Determination of the pressure at which LiCl (rock salt) attains a target Young's modulus

The aim was to find the pressure for which the Young's modulus of LiCl (rock salt) equals 65.38 GPa to within 1.00 GPa. To this end, PET-OMAD-S calculations were run with UPET 0.3.1. Calculations can be performed only at the following settings: 0, 2.5, 5 and 7.5 GPa.

Initially, 0 GPa was used, and 57.05 GPa was obtained.

A value below the target was obtained in the first run, which used a setting at one end of the range. The search is therefore continued on the one remaining side, with 5 GPa. The result is 82.80 GPa.

The last two results, joined by a straight line, place the target at about 1.6 GPa. At 2.5 GPa, the nearest setting available, 65.32 GPa was obtained.

The tolerance is met, and the search is concluded with three runs in total.

The runs are summarized below in chronological order.

```
pressure (GPa)  Young's modulus (GPa)
0                               57.05
5                               82.80
2.5                             65.32
```